### Finding the biaxial strain in the (11-20) plane that gives ZnTe (P6_422) a set minimum optical phonon frequency

For ZnTe (P6_422), the biaxial strain in the (11-20) plane that gives a minimum optical phonon frequency of 27.3 cm⁻¹, within 0.6 cm⁻¹, is sought with SevenNet-0+D3(BJ) calculations in SevenNet 0.13.0. Runs can be made at -2.4, -1.2, 0, +1.2 and +2.4 % and at no other settings.

The search starts at +1.2 % and gets 34.0 cm⁻¹. This is above the target. To find the direction, a second run follows at +2.4 %, giving 34.1 cm⁻¹. The value moved away from the target, so the search turns to 0 %: 32.2 cm⁻¹. The step helped but fell short. A run further on, at -1.2 %, yields 27.6 cm⁻¹. That is close enough to 27.3 cm⁻¹, within tolerance, so no further run is made.